Calculations with PBEsol in VASP 6.6.1 determine at which biaxial strain in the (001) plane the mean nearest-neighbour distance of Ni2SiGe (P2_1) reaches 2.376 Å within 0.002 Å. Runs exist for -2.4, -1.2, 0, +1.2 and +2.4 % and for no other setting.

The first run, at 0 %, gives 2.362 Å. The value so far is too low. Since stretching a crystal usually moves its atoms apart, the next setting is +2.4 %, which gives 2.376 Å. The result matches the target of 2.376 Å within tolerance, and no further runs are needed.